## Finding the strain along [110] under uniaxial stress that gives CaTiO3 (I4/mcm) a chosen mean nearest-neighbour distance

We want the strain along [110] under uniaxial stress that brings the mean nearest-neighbour distance of CaTiO3 (I4/mcm) to 2.0323 Å, to within 0.0007 Å. Calculations with rigid-ion Morse in LAMMPS are used to find it. Calculations are available only at the following settings: -3, -2, -1 and 0 %.

At 0 %, the first calculation gives 2.0459 Å. So far the result is too high, and stretching a crystal usually moves its atoms apart. The search therefore moves to −1 %, on the side that corrects this, and obtains 2.0431 Å. Still short of the target after a step in the right direction, we go on to −2 %. The result is 2.0377 Å. Drawing a straight line through the last two results, we expect the target near −3.0 %. We run the closest available setting, −3 %, and get 2.0324 Å. This meets the target within the tolerance, and the search is complete after four runs.